Which crystal should we pick? The candidates are 12 films with (11-20) faces. The goal is an ionisation energy of 5.03 eV, within 0.07 eV. We compute the ionisation energy of each candidate separately, with PBE+D4 in VASP 6.6.1. All structures had already been relaxed with PBE. The calculations here used those structures.

Before we start, here is the band gap of each candidate, taken from earlier calculations.

```
candidate          crystal structure                    film  band gap (eV)
K2BrCl(11-20)                   R-3m                   9.2 Å          3.995
Zn3Se2S(11-20)                  P3m1                   4.0 Å          2.540
AlAgTe2(11-20)                  R-3m                   8.2 Å          2.136
LiAlS2(11-20)                    R3m                   3.8 Å          3.540
GaInSbAs(11-20)                 P3m1                   6.6 Å          0.750
Cd2SeS(11-20)                   R-3m                   7.9 Å          0.268
Sr2AgAuBi2(11-20)              P-6m2                   4.9 Å          0.584
CdS(11-20)                  wurtzite                   8.4 Å          1.847
CsRbI2(11-20)                   R-3m                  13.5 Å          3.358
In4BiSbP2(11-20)                   –  9 Å, Bi at the surface          0.798
In2TeC(11-20)                    R3m                   4.0 Å          1.047
CsMgCl3(11-20)              P6_3/mmc                  14.9 Å          4.693
```

We can use a trend seen in films with (11-20) faces. Those with a larger band gap mostly have a higher ionisation energy.

Our first calculation is for K2BrCl(11-20). It gives 5.66 eV. Too high, so the next pick has a smaller band gap. That is Zn3Se2S(11-20), at 2.540 eV, and it comes out at 5.92 eV. Against expectation, Zn3Se2S(11-20) moved us away from the target. The band gap does not settle everything. We continue the search. Since the value exceeds the target, the next candidate should have a smaller band gap. This is In4BiSbP2(11-20), at 0.798 eV, which yields 4.60 eV. A linear estimate from the last two results points to a band gap near 1.365 eV. The closest remaining candidate is In2TeC(11-20), with 1.047 eV. Its result is 5.00 eV. We have found the crystal we were looking for. The search is over.